Exercise: find the biaxial strain in the (0001) plane for which the density of Ga3PN2 (P3m1) equals 5.41 g/cm³ to within 0.01 g/cm³. We use PBEsol, as implemented in Quantum ESPRESSO. The allowed settings are -1.2, 0, +1.2 and +2.4 %, and no others.

At +2.4 %, the calculation gives 5.12 g/cm³. The value so far is too low. We know that stretching a crystal usually lowers its density. This tells us which side to search. The next setting is 0 %, and it gives 5.31 g/cm³.

A straight line through the last two runs reaches the target at about -1.3 %. The nearest available setting is -1.2 %. It gives 5.41 g/cm³. This lies within the tolerance, so we are done.